We determine, with PBE calculations in ABINIT, the strain along [0001] under uniaxial stress that brings the density of GaAlP2 (P3m1) to 3.182 g/cm³ within 0.004 g/cm³. Calculations are available only at -2, -1, 0, +1 and +2 %.

The search begins at 0 %, with a result of 3.151 g/cm³. So far the value is too low. The next setting, −1 %, is chosen on the side indicated by the fact that stretching a crystal usually lowers its density, and it gives 3.171 g/cm³.

A straight line through the last two runs reaches the target at about −1.6 %. The nearest available setting is −2 %, which gives 3.191 g/cm³. The search ends without a match. Settings −2 % and −1 % are neighbours and bracket 3.182 g/cm³, yet both results fall outside the tolerance. The nearest result is 3.191 g/cm³, from −2 %, and a straight line between the two gives the target at roughly −1.6 %.